Calculations with rev-vdW-DF2 in VASP are used to identify, among 12 point defects in crystals that contain titanium, a crystal with a change in volume per atom of 2.92 %, within 0.20 %. Candidates are taken one at a time. The table below lists the distance to the site's neighbours of each candidate as obtained in earlier calculations.

```
candidate    crystal structure                      defect  mean distance to neighbours (Å)
TiTeSe                   P-6m2                      25% Nb                            2.634
HfTiTe2Se2                  Pm  Cl-doped, cell of 24 atoms                            2.633
Ti                      P6/mmm                    11.1% Sc                            2.902
TiMoTeS3                  P3m1  Sb-doped, cell of 24 atoms                            2.496
TiMoTe2S2                P-6m2  In-doped, cell of 24 atoms                            2.976
TiMo3Te5Se3               P3m1  As-doped, cell of 36 atoms                            2.547
Ti2TeSe3                  P3m1   I-doped, cell of 24 atoms                            2.819
TiMoS4                   P-6m2   V-doped, cell of 24 atoms                            2.361
TiMo3S8                  P-6m2                    8.33% Nb                            2.447
ZrTiSeS3                  P3m1  Lu-doped, cell of 24 atoms                            2.609
TiSnSeS3                  P3m1                    16.7% Bi                            3.066
Zr2TiSe6                  C2/m  La-doped, cell of 27 atoms                            2.914
```

Among point defects in crystals that contain titanium, earlier calculations indicate that those with a larger distance to the site's neighbours generally also have a larger change in volume per atom, and the selection was made on this basis.

The search begins with Sb-doped TiMoTeS3, which gives 2.00 %. The value falls short of the target. The next candidate therefore has a larger distance to the site's neighbours: Lu-doped ZrTiSeS3, at 2.609 Å, which gives 0.18 %. For Lu-doped ZrTiSeS3, the value departs from the target against the expected trend. This shows that other factors besides the distance to the site's neighbours play a part. The search continues. To raise the result, a candidate with a larger distance to the site's neighbours is selected: La-doped Zr2TiSe6 (2.914 Å), giving 3.03 %. This crystal is therefore the one sought.